Candidates are taken from 14 crystals that contain sulfur and calculated one by one with VASP 6.6.1 at the r2SCAN+rVV10 level, until one has a density within 0.09 g/cm³ of 6.93 g/cm³. The following table lists the known mean atomic mass of each candidate.

| candidate | mean atomic mass (u) |
|---|---|
| ZrHfSe2S2 (P-3m1) | 82 |
| Zr2TiSe4S2 (P-3m1) | 68 |
| CdHgTeS (P3m1) | 118 |
| HfTiS4 (P2/m) | 59 |
| HfS2 (CdI2 type) | 81 |
| NbMoS4 (P-6m2) | 53 |
| NaBiS2 (P4/mmm) | 74 |
| TaReSe2S2 (P3m1) | 98 |
| ScGeBi3S7 (P3m1) | 81 |
| ZrHfSe2S2 (Pm) | 82 |
| ZnHg4S5 (R3m) | 103 |
| NbWSeS3 (P3m1) | 75 |
| Bi2S3 (Pnma) | 103 |
| PbS2 (P6_3mc) | 90 |

Among crystals that contain sulfur, a higher mean atomic mass has mostly gone with a higher density in earlier results, and the search uses this. The search starts with Zr2TiSe4S2, which gives 4.80 g/cm³. Since the value is below the target, ZnHg4S5 is chosen for its higher mean atomic mass (103 u). Result: 6.99 g/cm³. This crystal fits the search, which ends after two runs.